**Finding a crystal with a given band gap among crystals that contain indium**

Which of 10 crystals that contain indium has a band gap of 1.99 eV, within 0.08 eV? We calculate the band gap for one candidate at a time, with r2SCAN in VASP 6.6.1. The crystal structures come from an earlier relaxation with PBEsol.

Each candidate comes with a known mean atomic mass, listed below.

```json
[
  {"candidate": "ScAl2InN4", "structure": "R-3m", "mean atomic mass (u)": 33.7},
  {"candidate": "TaInAs", "structure": "C2", "mean atomic mass (u)": 123.6},
  {"candidate": "Al3Ga2In3N8", "structure": "Cm", "mean atomic mass (u)": 42.3},
  {"candidate": "YSc2InN4", "structure": "C2/m", "mean atomic mass (u)": 43.7},
  {"candidate": "La3InC", "structure": "Pm-3m", "mean atomic mass (u)": 108.7},
  {"candidate": "Sc4In3N7", "structure": "Cm", "mean atomic mass (u)": 44.5},
  {"candidate": "Al2In2Se5S", "structure": "C2", "mean atomic mass (u)": 71.1},
  {"candidate": "InAg9AuGe", "structure": "Pm", "mean atomic mass (u)": 112.9},
  {"candidate": "InAgBi", "structure": "Imm2", "mean atomic mass (u)": 143.9},
  {"candidate": "Al3Ga2In3As6P2", "structure": "Pm", "mean atomic mass (u)": 67.3}
]
```

Among crystals that contain indium, a higher mean atomic mass mostly goes with a smaller band gap, as earlier results show. This guides our next pick.

YSc2InN4 goes first. It gives 1.33 eV.

The value falls short. We choose ScAl2InN4, whose mean atomic mass of 33.7 u is lower. The calculation yields 2.00 eV.

This crystal fits the target of 1.99 eV. We end the search here.